## Determination of the pressure required for a target change in volume per atom in Mg2Sn (antifluorite)

For Mg2Sn (antifluorite), the pressure required to bring the change in volume per atom to -7.65 %, within 0.30 %, was established by a series of r2SCAN calculations with VASP 6.6.1. Runs can be performed only at the settings 1.5, 3, 4.5 and 6 GPa, and no intermediate values are accessible.

A first run at 1.5 GPa gave -2.96 %.

The first run sat at the edge of the available settings and exceeded the target. The search therefore moved inward to 4.5 GPa, where the result was -7.83 %.

Agreement within the tolerance was thereby reached after two runs, and the search was ended.